Search for a given volume per atom in crystals that contain magnesium

Target: a volume per atom of 32.03 Å³, within 0.90 Å³, among 11 crystals that contain magnesium. Candidates are computed in turn with PBEsol in VASP. Below, the mean atomic mass of each candidate, known in advance.

<table>
<tr><th>candidate</th><th>structure</th><th>mean atomic mass (u)</th></tr>
<tr><td>Mg2Cd3TeS4</td><td>I-4m2</td><td>64.2</td></tr>
<tr><td>Mg3ZnO4</td><td>C2/m</td><td>25.3</td></tr>
<tr><td>Mg4Te3Se</td><td>Pm-3m</td><td>69.9</td></tr>
<tr><td>MgZrH3</td><td>Cmcm</td><td>23.7</td></tr>
<tr><td>MgZn2Pb3Te6</td><td>P3m1</td><td>128.5</td></tr>
<tr><td>MgMn6InC2</td><td>Fm-3m</td><td>49.3</td></tr>
<tr><td>MgCdNF</td><td>P3m1</td><td>42.4</td></tr>
<tr><td>CsMgBr3</td><td>P6_3/mmc</td><td>79.4</td></tr>
<tr><td>LaMg2Pd9</td><td>R-3m</td><td>95.4</td></tr>
<tr><td>Mg3Mn4O7</td><td>Immm</td><td>28.9</td></tr>
<tr><td>Mg5Zn5AgAu</td><td>Pm</td><td>62.8</td></tr>
</table>

Among crystals that contain magnesium, those whose mean atomic mass is higher have mostly shown a larger volume per atom in earlier results. The search uses this as a guide.

The first candidate, MgMn6InC2, gives 11.40 Å³. To go up, the next choice is MgZn2Pb3Te6, whose mean atomic mass of 128.5 u is higher. It gives 36.23 Å³. To come down, the next choice is CsMgBr3, whose mean atomic mass of 79.4 u is lower. It gives 31.93 Å³. This crystal fits the target, so the search stops here.